The goal is a volume per atom of 23.53 Å³, within 0.09 Å³, for SrTi2SnSe6 (P4/mmm), and the setting we vary is the pressure. All runs use PET-OMAD-S in UPET 0.3.1. The settings open to us are 0, 1.5, 3, 4.5 and 6 GPa, and no runs are possible in between.

The first run, at 0 GPa, gives 24.00 Å³.

Our current value is too high. Physics points the way here: pressure lowers the volume per atom. Following that, we moved to 1.5 GPa and obtained 23.50 Å³.

This meets the tolerance, and the search is finished.